## Target lattice parameter a for Ti2MoN3 (P-3m1): search over pressure

The aim is to find the pressure at which Ti2MoN3 (P-3m1) has a lattice parameter a of 2.941 Å, to within 0.003 Å. Calculations use PBEsol in VASP 6.6.1. Calculations can be done at 0, 5, 10 and 20 GPa only, which sets the resolution of the answer.

A first run at 0 GPa yields 2.958 Å. So far the result is too high. It is known that pressure usually shortens the lattice parameters. This points to 10 GPa as the next setting, which yields 2.928 Å.

The straight line through the last two results meets the target at roughly 5.7 GPa. Running at the nearest setting, 5 GPa, gives 2.942 Å. That meets the target of 2.941 Å within the tolerance. The search ends after three runs.